## Screening crystals that contain barium for a wanted bulk modulus

Out of 15 crystals that contain barium, which one has a bulk modulus of 133 GPa, to within 4 GPa? I calculated the candidates one by one with PBE in VASP.

The formation energy values below come from earlier calculations, one for each candidate.

```
candidate   structure  formation energy (eV/atom)
BaTeCNCl       P2_1/m                      -0.944
Ba2ScTaO6      P4/mmm                      -3.128
BaSrLiReO6      F-43m                      -2.336
BaLiGaF6         P312                      -3.160
Ba2SnO4          Pbam                      -2.255
Ba3SiO          Pm-3m                      -1.140
Ba2HfTiO6        Amm2                      -3.238
BaLiBi          P-6m2                      -0.799
Ba2HfPbO6       Fm-3m                      -2.555
Ba2TaBiO6       Fm-3m                      -2.525
Ba2ScBiO6      P4/mmm                      -2.359
BaSrF4         P4/mmm                      -3.887
BaCd2P2         P-3m1                      -0.616
Ba4TeSe3        Pm-3m                      -1.990
Ba2Se3S            P1                      -1.415
```

In crystals that contain barium, the formation energy and bulk modulus have tended to move in opposite directions in earlier results: a higher formation energy mostly means a lower bulk modulus. That guides the search.

First up is Ba3SiO, and its bulk modulus is 39 GPa.

That falls short, so the next candidate is Ba2HfTiO6, with a lower formation energy of -3.238 eV/atom. Its result is 130 GPa.

So this is the one, and the search ends after two runs.